## Dependence of the volume per atom of ZnAg2SiS4 (I-4) on the biaxial strain in the (001) plane

At what biaxial strain in the (001) plane does the volume per atom of ZnAg2SiS4 (I-4) come to 21.270 Å³, within 0.040 Å³? To find out, calculations were run with SevenNet-l3i5 in SevenNet. Calculations are available only at the settings -4.5, -3, -1.5 and 0 %.

A first calculation at 0 % gives a value of 21.380 Å³. It is established that stretching a crystal usually gives it more volume. Since the value so far is too high, the search moved to -1.5 %, where the calculation gave 21.197 Å³. No available setting meets the tolerance. The settings -1.5 % and 0 % are neighbours, and the target of 21.270 Å³ lies between their results, but neither result is close enough. The closer of the two is -1.5 %, with 21.197 Å³. A straight line between the two results reaches the target at about -0.9 %.